## Finding a crystal with a given shear modulus among crystals that contain tantalum

Which of 15 crystals that contain tantalum has a shear modulus of 196.99 GPa, within 7.00 GPa? To find out, we calculate the shear modulus with PET-OMat-S in UPET for one candidate after another.

For each candidate, the formation energy from earlier calculations is as follows.

| candidate | structure | formation energy (eV/atom) |
|---|---|---|
| TaW4N5 | P-6m2 | -0.3968 |
| Ta2SiC | R-3m | -0.3917 |
| Ta3Mn3Sb2 | Pmm2 | 0.0767 |
| TaNbRu2 | P4/mmm | -0.2642 |
| Ta3Nb4W | Pmmm | 0.0056 |
| Ta2WMoN4 | Amm2 | -0.7795 |
| TaNb2CN2 | Amm2 | -0.9150 |
| TaFe2B4 | Immm | -0.4953 |
| TaNbCrC3 | Imm2 | -0.2884 |
| TaNb2N3 | P-6m2 | -1.1651 |
| Ta2NbAl9 | C2/m | -0.3539 |
| TiTaNb2Rh4 | Amm2 | -0.5224 |
| Zr3Ta3Sb2 | Pmm2 | -0.1982 |
| TaNbCr2C2 | P3m1 | -0.2463 |
| Ta6CN2 | C2/m | -0.7871 |

For crystals that contain tantalum, earlier results suggest that a higher formation energy usually comes with a lower shear modulus, and the search follows this.

For the first candidate, Zr3Ta3Sb2, the shear modulus comes out as 36.82 GPa.

Too low. Moving to a lower formation energy, the search takes TaNb2N3, at -1.1651 eV/atom, which returns 215.71 GPa.

A straight line through the last two results puts the target at a formation energy of about -1.0639 eV/atom. Of the remaining candidates, TaNb2CN2 comes nearest (-0.9150 eV/atom), and it gives 197.24 GPa.

This is the crystal we were looking for, and the search ends here.